**Share of Si replaced by Ti required for a given lattice parameter a of SiO2 (I-42d)**

The aim is to find the share of Si replaced by Ti at which the lattice parameter a of SiO2 (I-42d) reaches 5.758 Å, within 0.040 Å. This is determined with PBEsol calculations in VASP. Runs are available at 0, 25, 50, 75 and 100 % and at no intermediate or further settings.

At 50 %, the first calculation gives 5.592 Å. This is too low. Since one run does not show which direction to go, a second run is made at 75 %. It gives 5.734 Å. The result is within the tolerance, which ends the search. In total, two runs were needed.